A volume per atom of 29.26 Å³, within 0.80 Å³, is sought among 10 crystals of space group Im-3m. For this purpose, the candidates are calculated individually with VASP 6.6.1 at the PBE level.

The candidates are listed below together with their mean atomic masses, which are known in advance.

| candidate | mean atomic mass (u) |
|---|---|
| WTe4 | 139 |
| Be4TeSe3 | 50 |
| Tl4Br | 179 |
| Ti4Al | 44 |
| MgO3 | 18 |
| CuH3 | 17 |
| In3As | 105 |
| WC4 | 46 |
| OsGe3 | 102 |
| As4Te3 | 97 |

Earlier results for crystals of space group Im-3m show that those with a higher mean atomic mass mostly have a larger volume per atom. This was used to guide the choice of candidates. A first calculation is performed for CuH3 and yields a volume per atom of 6.01 Å³. As the value falls short of the target, a candidate with a higher mean atomic mass is chosen, namely WTe4 (139 u), which yields 29.74 Å³. This crystal is thus the one sought, and no further candidates were calculated. In total, two runs were made.